**Finding the pressure at which Ni3Sn2S2 (R-3m) has the desired lattice parameter c**

Calculations with LDA, run in VASP 6.6.1, are used to find the pressure that gives Ni3Sn2S2 (R-3m) a lattice parameter c of 12.8769 Å within 0.0200 Å. Runs can be carried out at the following settings only: 0, 5, 10, 15 and 20 GPa.

At 10 GPa, the first calculation yields 12.7432 Å. It is known that pressure usually shortens the lattice parameters. With the current value too low, this points to 5 GPa as the next setting, which gives 12.8245 Å.

By a linear estimate from the last two runs, the target lies near 1.8 GPa. The closest available setting, 0 GPa, gives 12.9274 Å. Result: no setting found. The target (12.8769 Å) lies between the values from 0 GPa and 5 GPa, two neighbouring settings, and both miss the tolerance. The closest value is 12.9274 Å, from 0 GPa. A linear estimate between them gives about 2.5 GPa.